The question addressed here is which biaxial strain in the (001) plane yields a density of 6.809 g/cm³ for Ni2SiGe (Pmn2_1), within 0.010 g/cm³. It is answered by PBE calculations in VASP 6.6.1. Only the settings -1.5, 0, +1.5 and +3 % could be sampled in the runs.

At +1.5 %, a value of 6.889 g/cm³ is obtained. It is known that stretching a crystal usually lowers its density. With the value so far too high, +3 % was therefore calculated next, giving 6.803 g/cm³. Since the deviation from 6.809 g/cm³ is within the tolerance, this setting was accepted and the search was terminated after two runs. An interpolation between the runs places the exact value of 6.809 g/cm³ at about +2.90 %.